The aim was to find which of 9 crystals that contain carbon had a density of 6.80 g/cm³, within 0.20 g/cm³. The density was calculated for one candidate at a time with PBE in Quantum ESPRESSO 7.5.

Each candidate's mean atomic mass, known beforehand, is given in the table below.

```
candidate	structure	mean atomic mass (u)
Zr2Nb2WC5	R-3m	61.2
Hf2NbMoC4	R3m	74.2
ZrHfCN	R3m	73.9
GePb2C	P3m1	124.8
GeC	WC type	42.3
TiMo2Si2C5	R3m	35.6
HfNb3C4	Pm-3m	63.2
Zr2CN	P4mm	52.1
TaNbCN	P-6	75.0
```

Earlier results for crystals that contain carbon showed that those with a higher mean atomic mass mostly had a higher density. This guided the choice of candidates.

First, ZrHfCN was calculated: 9.91 g/cm³. Being too high, the result pointed to a lower mean atomic mass. TiMo2Si2C5 (35.6 u) was calculated next and gave 4.96 g/cm³. A straight line through the last two results put the target at a mean atomic mass of about 49.8 u. Of the candidates left, Zr2CN came nearest, at 52.1 u, and gave 6.88 g/cm³. The crystal sought had been found, after three runs.